### A step-by-step screen of crystals of space group Fm-3m for a wanted band gap

In this example we have 8 crystals of space group Fm-3m and want to find one whose band gap is 2.54 eV, within 0.10 eV. The band gap is calculated for one candidate at a time, using WC in FLEUR. Before these calculations, the crystal structures had already been relaxed with a different method, r2SCAN.

For each candidate the mean atomic mass is known in advance, as the following table shows.

```
candidate  mean atomic mass (u)
W3Mo                      161.9
Ca2ZrSnO6                  38.6
Ba2ZrHfO6                  64.0
TiRh7                      96.0
Cs2SnCl6                   66.4
InPd6Sn                   109.0
KBaV2O6                    37.4
Cs2GeF6                    50.3
```

For crystals of space group Fm-3m, earlier results suggest that a higher mean atomic mass usually goes together with a smaller band gap. This gives us a useful hint about which candidate to try next.

Our first choice is Cs2SnCl6. Its band gap turns out to be 2.66 eV. The result is too high. Following our rule, we turn to InPd6Sn, which has a higher mean atomic mass of 109.0 u, and obtain 0.00 eV. To bring the value up toward the target, we pick a crystal with a lower mean atomic mass, namely TiRh7 with 96.0 u. It yields 0.00 eV. At this point the search has come to an end without a match. Judging from the results so far and the rule that guided the search, the crystal we are looking for should have a mean atomic mass between 66.4 u and 96.0 u. However, none of the candidates we have not yet tried falls in that range, so there is nothing left to test. The closest result we obtained was that of Cs2SnCl6, at 2.66 eV, after three runs in total.